Screening crystals of space group P3m1 for a target minimum optical phonon frequency

Out of 10 crystals of space group P3m1, the goal is one with a minimum optical phonon frequency of 10.81 cm⁻¹, within 2.00 cm⁻¹. Candidates are calculated one after another with r2SCAN in the unnamed plane-wave code.

The volume per atom of every candidate is available from previous calculations, listed below.

| candidate | volume per atom (Å³) |
|---|---|
| Zn5CdSe2S4 | 21.5 |
| Si5Sn | 22.4 |
| Cd4Se3S | 28.0 |
| Al3Ga2InN6 | 11.5 |
| HgPbTeSe | 38.0 |
| Al3Ga2InP6 | 21.3 |
| Si7GeC8 | 10.5 |
| Al3Ga2InAs6 | 23.7 |
| MgCd5S6 | 24.9 |
| Mg6TeSe5 | 27.5 |

For crystals of space group P3m1, previous results suggest that the volume per atom and the minimum optical phonon frequency tend to move in opposite directions. So a candidate with a larger volume per atom is likely to have a lower minimum optical phonon frequency.

Starting with Zn5CdSe2S4, the result is 31.38 cm⁻¹. We are above the target, so I chose Mg6TeSe5, which has a larger volume per atom (27.5 Å³). The calculation gives 29.09 cm⁻¹. To bring the value down, the next candidate needs a larger volume per atom. That is Cd4Se3S, with 28.0 Å³, which gives 28.34 cm⁻¹. Too high. A larger volume per atom should help, so HgPbTeSe is next, with a volume per atom of 38.0 Å³, and it gives 11.73 cm⁻¹. So this crystal is the one, found after four runs.